Which pressure puts the volume per atom of Sr2HfSnO6 (C2/m) at 13.46 Å³, allowing 0.05 Å³ either way? Runs with MACE-MPA-0 in MACE provide the answer. The calculations could be run only at 0, 4, 8 and 12 GPa.

The search begins at 0 GPa, which gives 13.77 Å³. The value stands too high at this point. Because pressure lowers the volume per atom, the right move is clear. The search goes to 8 GPa. There it finds 13.12 Å³.

By a linear estimate, the target lies near 3.8 GPa. The next run uses the closest setting, 4 GPa. It returns 13.43 Å³. The value falls within the tolerance. With three runs, the search is complete.